# CaSnB2O6 (R-3): adjusting pressure to reach a chosen band gap

This section searches for the pressure that brings the band gap of CaSnB2O6 (R-3) to 3.6 eV, within 0.1 eV. All runs use AM05 in SIESTA. Before these calculations, we relax the crystal structures with PBE. Only the settings 0, 4, 8, 12 and 16 GPa are open to us for calculations.

At 4 GPa, our first run yields 3.9 eV. We are above the target but cannot yet tell which way to go, so we run at 8 GPa as well. This gives 4.1 eV. From a linear estimate based on the last two runs, we expect the target near -2.0 GPa. We run at 0 GPa, the closest available setting, and obtain 3.6 eV. Since the value is within the tolerance, the search ends.